Which of 13 crystals that contain gallium has a band gap of 2.56 eV, within 0.10 eV? The band gap is calculated for one candidate at a time with PBE+D3 in SIESTA. Prior to these calculations, the structures were relaxed with PBE. As a guide, the known values of the mean atomic mass are listed below for each candidate.

| candidate | mean atomic mass (u) |
|---|---|
| Zn2AlGaIn2O8 (R3m) | 41.79 |
| CaGa4O7 (C2/c) | 35.91 |
| Ga2S3 (Cc) | 47.13 |
| Ga5As3P2 (R3m) | 63.53 |
| AlGaO3 (R3c) | 28.94 |
| Ga3In4Sb7 (R3m) | 108.63 |
| GaAlN2 (Cm) | 31.18 |
| GaP (zinc blende) | 50.35 |
| AlGa2InO6 (R3) | 37.72 |
| GaIn2P3 (I-4m2) | 65.38 |
| AlGa2In2N5 (C222) | 46.61 |
| GaInAsP (P3m1) | 72.61 |
| RbGa3 (I-4m2) | 73.66 |

Earlier results for crystals that contain gallium show a tendency for the band gap to be smaller when the mean atomic mass is higher. This is used to guide the selection.

For Ga2S3, the first candidate, the band gap comes out as 1.63 eV. Since the result is too low, the next candidate should have a lower mean atomic mass. We choose AlGaO3, with 28.94 u, and obtain 3.56 eV. The last two results define a straight line that reaches the target at a mean atomic mass of about 38.36 u. The nearest candidate still available is AlGa2InO6, with 37.72 u, and its result is 2.35 eV. A straight line through the last two results puts the target at a mean atomic mass of about 36.20 u. Of the crystals left, CaGa4O7 comes nearest, with 35.91 u, and gives 2.49 eV. The search thus ends with this crystal, which meets the target within the tolerance.